## Crystals of space group F-43m that contain palladium: search by shear modulus

Target: a shear modulus of 35 GPa ± 1 GPa, among 8 crystals of space group F-43m that contain palladium. Each shear modulus is calculated individually with PET-OMAD-S in UPET.

Earlier calculations give the following values of formation energy for the candidates.

```
candidate  formation energy (eV/atom)
LiMgCdPd                        -0.45
Li2GaPd                         -0.54
Li2AlPd                         -0.51
MgAgPdSn                        -0.42
ScZnAlPd                        -0.69
LiMgPdSn                        -0.62
Li2InPd                         -0.49
MgCuPdSn                        -0.40
```

Previous results for crystals of space group F-43m that contain palladium show formation energy and shear modulus moving in opposite directions in most cases, with a higher formation energy usually paired with a lower shear modulus. This guides the selection.

1. The first candidate is MgAgPdSn, with a shear modulus of 25 GPa.
2. The result is below the target. We move to a lower formation energy and try LiMgPdSn (-0.62 eV/atom), which gives 35 GPa.

It is the crystal that was looked for, found after two runs.